### Finding the biaxial strain in the (0001) plane at which MgZn2SeS2 (P3m1) reaches a target maximum zone-centre phonon frequency without LO shift

The goal is a maximum zone-centre phonon frequency without LO shift of 356.3 cm⁻¹ for MgZn2SeS2 (P3m1), within 0.5 cm⁻¹, by adjusting the biaxial strain in the (0001) plane. The runs below were done with PBEsol in VASP. Runs can be set up at -1, -0.5, 0, +0.5 and +1 %, but not at any setting other than these.

The first calculation is at +1 % and yields 350.6 cm⁻¹. At an end of the range, the first value was too low. There is nothing further out to try, so the search steps inward to +0.5 %, where the value is 353.3 cm⁻¹. Fitting a straight line to the last two runs gives roughly -0.06 %. Taking the nearest available setting, 0 %, the result is 356.1 cm⁻¹. That falls within the tolerance around the target, which ends the search.